At which strain along [001] under uniaxial stress does the minimum direct gap of RbNaLi2O2 (Pmn2_1) reach 2.039 eV, within 0.005 eV? Calculations with r2SCAN in VASP 6.6.1 can answer this. The crystal structures were relaxed beforehand with a different method, PBEsol. Runs were possible at a fixed set of settings only. These were -1.2, 0, +1.2 and +2.4 %.

At 0 %, the calculation gives 2.105 eV. That is too high. One run does not show which way to go, so we try +2.4 %. It gives 2.036 eV. The value is within the tolerance. No further runs are needed.